## Which strain along [010] under uniaxial stress gives TiSi (Pnma) the wanted mean nearest-neighbour distance

I search for the strain along [010] under uniaxial stress at which the mean nearest-neighbour distance of TiSi (Pnma) comes to 2.4720 Å, accepting a deviation of 0.0009 Å. Each run is an r2SCAN calculation in VASP. I can only carry out calculations at -1.6, -0.8, 0, +0.8 and +1.6 % and at no other setting.

Starting at 0 %, I get 2.4765 Å. With the value too high, I use the fact that stretching a crystal usually moves its atoms apart and pick -0.8 % next. This gives 2.4720 Å. That is close enough to the target of 2.4720 Å, and I stop.